# Finding the biaxial strain in the (001) plane that gives HfRh3 (Cu3Au type) the Fermi velocity I want

Which biaxial strain in the (001) plane brings the Fermi velocity of HfRh3 (Cu3Au type) to 4.479 ×10⁵ m/s, within 0.010 ×10⁵ m/s, can be answered with PBEsol calculations in the unnamed plane-wave code, and that is what was done here. We can run the calculation at -3.6, -2.4, -1.2 and 0 % and at no other setting.

Starting at 0 %, the calculation yields 4.281 ×10⁵ m/s.

The first run used the setting at the very end of the range, and its result was too low, so the search continued with the settings on the only side left, beginning with -2.4 %. It gave 4.385 ×10⁵ m/s.

A straight line through the last two runs reaches the target at about -4.6 %. The nearest available setting is -3.6 %, which gives 4.486 ×10⁵ m/s.

That meets the target within the tolerance, so we can stop here.